# The density of states near the Fermi level of crystals of space group C2/c and the search for a target value

The task was to find which of 8 crystals of space group C2/c had a density of states near the Fermi level of 0.287 states/eV per atom, within 0.030 states/eV per atom. The density of states near the Fermi level was calculated with PBEsol in GPAW 26.7.0 for one candidate at a time. The table below lists the volume per atom of each candidate, taken from earlier calculations.

```
candidate,volume per atom (Å³)
Ga,18.177
Al2Ga,16.695
Na3Bi2,29.864
NaNiS2,17.947
Rb3Bi2,44.941
Cs3Bi2,49.608
K3Bi2,39.817
CuAu2,15.540
```

Since earlier results for crystals of space group C2/c mostly paired a larger volume per atom with a higher density of states near the Fermi level, this was used to decide which candidate to try.

First, Cs3Bi2 was calculated, giving a density of states near the Fermi level of 1.167 states/eV per atom.

The value was too high. The next candidate therefore had a smaller volume per atom: CuAu2, with 15.540 Å³, which gave 0.292 states/eV per atom.

This was the crystal that was being looked for, so the search ended.